This memo records a search for the strain along [001] under uniaxial stress at which Mg2ZnPd (P4/mmm) has a maximum zone-centre phonon frequency without LO shift of 276.4 cm⁻¹, within 0.4 cm⁻¹, using PET-OMat-S in UPET 0.3.1. Runs are available only at the following settings: -0.5, 0, +0.5 and +1 %.

At +0.5 %, the first result is 273.9 cm⁻¹. Too low. To establish the direction, the next run is at +1 %, which gives 271.2 cm⁻¹. By a linear estimate, the target lies at about +0.04 %. Running at the nearest available setting, 0 %, gives 276.6 cm⁻¹. This satisfies the tolerance, so no further runs are needed. Total: three runs.